Which of 10 crystals of two elements has a minimum optical phonon frequency of 69.7 cm⁻¹, within 10.0 cm⁻¹? The minimum optical phonon frequency is calculated with r2SCAN in GPAW 26.7.0, one candidate at a time.

The table below lists the bulk modulus for each candidate, taken from earlier calculations.

```
candidate            bulk modulus (GPa)
CoGe (P2_13)                      178.3
HfZn2 (cubic Laves)               121.3
CdTe (wurtzite)                    40.5
PdS (P4_2/mmc)                    109.0
MgSe (wurtzite)                    49.8
VB2 (P6/mmm)                      287.5
NiSi2 (fluorite)                  163.3
PdTe (NiAs type)                  105.0
Ge5C3 (P-43m)                     139.5
SiGe7 (P-43m)                      75.2
```

For crystals of two elements, previous results indicate that the minimum optical phonon frequency is mostly higher where the bulk modulus is higher. Candidates are chosen accordingly. The search begins with Ge5C3. Its minimum optical phonon frequency is calculated as 147.7 cm⁻¹. This is too high, so a crystal with a lower bulk modulus is taken next: PdTe, whose bulk modulus is 105.0 GPa. It gives 70.2 cm⁻¹. The crystal therefore meets the requirement, and the search stops after two runs.